Which of the crystals that contain gallium comes closest to a target minimum direct gap?

The task is to find, among 12 crystals that contain gallium, one whose minimum direct gap is 2.42 eV to within 0.10 eV. Each candidate is calculated in turn with PBEsol+D3 in SIESTA. The structures were not relaxed with the same method: that step was done earlier with PBE. For each candidate, the mean atomic mass is known in advance. It is listed here.

| candidate | structure | mean atomic mass (u) |
|---|---|---|
| MgGa2O4 | spinel | 33 |
| Al3Ga2Sb5 | Cm | 83 |
| AlGaO3 | R3c | 29 |
| AlGa2AsP2 | P3m1 | 51 |
| AlGa5N6 | P31m | 38 |
| GaAlSb2 | R3m | 85 |
| Ba6GaN5 | P6_3/mcm | 80 |
| CsGaS2 | C2/c | 67 |
| Ca6GaN5 | P6_3/mcm | 32 |
| Al3Ga2As2P3 | R3m | 46 |
| Al2GaPN2 | P2_1 | 30 |
| MgGa2O4 | Imma | 33 |

Since earlier results for crystals that contain gallium show the minimum direct gap mostly falling as the mean atomic mass rises, we choose candidates with this in mind.

1. The first candidate is Ca6GaN5, and its minimum direct gap comes out as 1.05 eV.
2. Too low. We therefore choose AlGaO3, whose mean atomic mass is lower (29 u), and find 3.60 eV.
3. This is too high, so we turn to a crystal with a higher mean atomic mass: Al2GaPN2, with 30 u. It gives 2.58 eV.

The last step is to compare the remaining candidates with the range the search now calls for. By the search rule and the results so far, a mean atomic mass between 30 u and 32 u is needed to reach 2.42 eV. None of the untried candidates has one. With three runs made in total, the search ends, and the closest result belongs to Al2GaPN2, with 2.58 eV.